Finding the biaxial strain in the (0001) plane that gives Na2WSnO6 (R-3) a desired minimum direct gap

The aim here is to find the biaxial strain in the (0001) plane at which Na2WSnO6 (R-3) has a minimum direct gap of 2.91 eV to within 0.01 eV. We address this with PBEsol in VASP. Runs are available at -1.5, -0.75, 0, +0.75 and +1.5 % and at no other settings.

The first run, at -0.75 %, gives 3.11 eV. The value lies above the target. With only one point we cannot tell the direction, so we tried +0.75 % next and obtained 2.98 eV. Following a straight line through the two most recent runs, we expect the target around +1.56 %. At +1.5 %, the nearest available setting, we obtain 2.91 eV. This meets the target of 2.91 eV within the tolerance, which concludes the search.